Searching crystals that contain oxygen for a target band gap

For 12 crystals that contain oxygen, the question is which one has a band gap of 3.249 eV, give or take 0.080 eV. The band gap of each candidate is calculated in turn with vdW-DF-C09 in SIESTA.

Earlier calculations give the formation energy for every candidate, as listed here.

```
candidate           formation energy (eV/atom)
Ba2SnPbO6 (P4/mmm)                      −2.189
TaNbO5 (Pm)                             −2.916
Mg2GeO4 (spinel)                        −2.519
SiGeSn2O8 (C2/m)                        −2.016
Ba2TiPbO6 (Fm-3m)                       −2.751
Na2NbSbO6 (R-3)                         −2.249
V2AgHO6 (R3)                            −1.840
Ta3NbN4O4 (Cm)                          −2.231
NiH2O2 (P-3m1)                          −0.967
KV2HO6 (R3)                             −2.203
AlInO3 (Cm)                             −2.346
ZrO2 (fluorite)                         −3.734
```

Guided by earlier results for crystals that contain oxygen, the search assumes that a higher formation energy mostly means a smaller band gap.

The search begins with Ba2TiPbO6, which gives 1.193 eV. The result falls short of the target. Moving to a lower formation energy, the next candidate is ZrO2 (−3.734 eV/atom), which gives 3.283 eV. That makes it the crystal sought, and the search stops after two runs.